For Ga3AlAs4 (Cm), we vary the thickness of a film with (010) faces until the ionisation energy matches 5.333 eV to within 0.020 eV, calculated with PBE in VASP. Only the settings 4.1, 6.1, 8.2 and 10.2 Å are admissible for the calculations.

The first run, at 10.2 Å, gives 5.022 eV. The opening run at the edge of the range produced a value that is too low. With one side excluded, the search continues at 8.2 Å, which yields 5.066 eV. The step was too small, though correctly directed. The next run, at 6.1 Å, gives 5.100 eV. The last step went in the right direction but not far enough, so 4.1 Å is next. It gives 5.326 eV. The result is close enough to the target of 5.333 eV, so no further runs are needed.